Task: find the pressure at which KMg4As2P (P4/mmm) has a mean nearest-neighbour distance of 2.734 Å (tolerance 0.003 Å). Method: r2SCAN, in VASP. The admissible settings are 0, 1, 2, 3 and 4 GPa, and no others.

Run 1 (0 GPa): 2.753 Å. The value so far is too high. Since pressure usually brings the atoms closer together, the next setting is 2 GPa, on the side this indicates. It gives 2.719 Å.

The last two runs, joined by a straight line, put the target near 1.1 GPa. Run at 1 GPa, the closest available: 2.735 Å. This is within the tolerance, and the search ends.